### Tuning the effective hole mass of LuScTa2O8 (P2) by strain along [001] under uniaxial stress

The aim is to find the strain along [001] under uniaxial stress that brings the effective hole mass of LuScTa2O8 (P2) to 2.233 mₑ, to within 0.010 mₑ. Calculations use PBEsol in SIESTA 5.4.2. Geometries were relaxed with PBE before the runs reported here. The available settings are -1.5, 0, +1.5 and +3 %, and runs are limited to these.

The first run, at 0 %, gives 2.304 mₑ. That is too high, and one run does not show which way to go, so a second run follows at -1.5 %. It gives 2.232 mₑ. Since this falls within the tolerance, no further run is needed.